### Screening crystals that contain bromine for a target volume per atom

Target: a volume per atom of 18.37 Å³, within 0.80 Å³, among 11 crystals that contain bromine. Each candidate is calculated in turn with PBE in GPAW 26.7.0.

The mean atomic mass of each candidate is already known:

| candidate | mean atomic mass (u) |
|---|---|
| Ag2BrCl (P3m1) | 82.77 |
| Sn2SbBr (R-3m) | 109.77 |
| Li4BrCl3 (Cmmm) | 26.75 |
| In2BrCl (P4/mmm) | 86.25 |
| Sr2IBrCl2 (R3m) | 75.49 |
| KAgBr2 (P-3m1) | 76.69 |
| Cs2BrF (R-3m) | 91.18 |
| Li3BrCl2 (P-6m2) | 28.60 |
| ScV2BrN2 (P-6m2) | 42.46 |
| MnH4Br2O2 (C2/m) | 27.86 |
| K3BrCl2 (P3m1) | 44.68 |

Among crystals that contain bromine, a higher mean atomic mass has mostly gone with a larger volume per atom in earlier results. The search uses this as a guide. Ag2BrCl comes first and gives 29.63 Å³. The value is above the target. A candidate with a lower mean atomic mass, K3BrCl2 at 44.68 u, gives 33.85 Å³. The result for K3BrCl2 runs against the rule of thumb and away from the target, showing that more than the mean atomic mass counts. The search goes on. To lower the result, Li4BrCl3 is chosen for its lower mean atomic mass of 26.75 u. It gives 17.99 Å³. With the target of 18.37 Å³ met within tolerance, this crystal ends the search. In total, three runs were made.